## Finding the strain along [100] under uniaxial stress that gives Al2AsN (P4/mmm) a chosen volume per atom

At what strain along [100] under uniaxial stress does the volume per atom of Al2AsN (P4/mmm) come to 13.40 Å³, give or take 0.02 Å³? This search answers the question with r2SCAN calculations run in VASP. Runs are available at -4.5, -3, -1.5 and 0 % and at no other settings.

Starting at -4.5 %, we get a result of 13.15 Å³.

The value obtained so far is too low. Since stretching a crystal usually gives it more volume, the next run uses -1.5 %, which gives 13.41 Å³. The result is close enough to the target of 13.40 Å³, and no further runs are needed.